Which of 10 crystals that contain gallium reaches a band gap of 3.448 eV, within 0.080 eV? To answer this, the band gap is computed with G0W0@PBE in VASP 6.6.1 for one candidate at a time. A prior relaxation with PBEsol provided the crystal structures on which these calculations are based. Each candidate's mean atomic mass is already known and serves as a guide. The values are listed below.

| candidate | structure | mean atomic mass (u) |
|---|---|---|
| Y3GaN4 | Pm | 49.1 |
| ScGaO3 | R3m | 32.5 |
| Ga2BP3 | P3m1 | 40.5 |
| ScGa2InO6 | P-3m1 | 39.5 |
| Sc2AlGaO6 | P-6m2 | 28.3 |
| Al2GaInN4 | Pm | 36.8 |
| Al2GaInN4 | P2/m | 36.8 |
| GaAlP2 | P3m1 | 39.7 |
| GaAlP2 | Pmc2_1 | 39.7 |
| GaInCu2O4 | P2/m | 47.0 |

Since, among crystals that contain gallium, the band gap has mostly been smaller where the mean atomic mass is higher, the workflow takes this into account when choosing the next candidate. The first candidate is GaInCu2O4, whose band gap comes out as 1.706 eV. Since the result lies below the target, a crystal with a lower mean atomic mass is taken next: Al2GaInN4 (Pm), at 36.8 u, which gives 2.811 eV. A linear estimate based on the last two results points to a mean atomic mass of about 30.9 u, so ScGaO3, whose mean atomic mass of 32.5 u is nearest among those left, is calculated next. It gives 3.412 eV. This crystal is therefore the one the search was looking for, and the search ends after three runs.